# Screening crystals that contain aluminium for a target minimum direct gap

Among 15 crystals that contain aluminium, one with a minimum direct gap of 1.56 eV (tolerance 0.10 eV) is sought. Candidates are calculated one after the other with HSE06 in the unnamed plane-wave code. The crystal structures used here had been relaxed beforehand with PBEsol.

For all candidates, the mean atomic mass is known in advance. The values are as follows.

```
candidate          mean atomic mass (u)
LaScAl2O6 (I-42m)                 33.38
ScAl2BiO6 (R3)                    40.39
Al2SbP (R3m)                      51.67
Ga3AlAs4 (R3m)                    66.98
AlInO3 (P6_3/mmc)                 37.96
Al5GaN6 (P3m1)                    24.06
GaAlSb2 (R3m)                     85.06
ScAl2N3 (P6_3mc)                  23.49
AlGa5Sb6 (P3m1)                   92.18
YSc2Al2N5 (R-3m)                  30.28
GaAlP2 (R3m)                      39.66
Li2AlGaO4 (C2/m)                  21.82
Al2Ga2As3P (Amm2)                 56.14
Al5B2Sb2As5 (R3m)                 55.33
GaAlAs2 (R3m)                     61.64
```

Among crystals that contain aluminium, a higher mean atomic mass has mostly gone together with a smaller minimum direct gap in earlier results. The search uses this as a guide.

The search begins with Al5GaN6. Its calculated minimum direct gap is 4.79 eV.

This is too high, so a crystal with a higher mean atomic mass is next: GaAlAs2, whose mean atomic mass is 61.64 u. It gives 1.76 eV.

A straight line through the last two results places the target at a mean atomic mass of about 64.12 u. The closest remaining candidate is Ga3AlAs4 (66.98 u), which gives 1.60 eV.

This is the crystal that was looked for, so the search ends here.